Finding a crystal with a given transverse speed of sound among crystals of space group Cmmm

The question here is which of 11 crystals of space group Cmmm has a transverse speed of sound of 4.2 km/s, to within 0.1 km/s. We calculate the transverse speed of sound for one candidate at a time with PET-OMat-S in UPET 0.3.1. Earlier calculations give the following mean nearest-neighbour distances for the candidates.

| candidate | mean nearest-neighbour distance (Å) |
|---|---|
| ZrGeO4 | 1.96 |
| Hf3VO8 | 2.15 |
| NbV3O8 | 1.96 |
| Ti6Co2NiW3 | 2.65 |
| MoSnS4 | 2.45 |
| Zr3HfN4 | 2.27 |
| TaNbAl10Pt4 | 2.63 |
| Zr2HfN3 | 2.27 |
| ZrNiH2 | 1.98 |
| Co2NiRuSi8 | 2.34 |
| Fe2Ni9Pt | 2.48 |

Earlier results for crystals of space group Cmmm show that those with a larger mean nearest-neighbour distance mostly have a lower transverse speed of sound, which guides the choice.

A first calculation, for Ti6Co2NiW3, yields a transverse speed of sound of 2.4 km/s.

The result is too low. Choosing a smaller mean nearest-neighbour distance, we take ZrNiH2, whose mean nearest-neighbour distance is 1.98 Å, and get 2.7 km/s.

The value falls short of the target, which points to a smaller mean nearest-neighbour distance. The next candidate is ZrGeO4, with 1.96 Å, giving 4.2 km/s.

That makes this the crystal we were after, and the search is complete.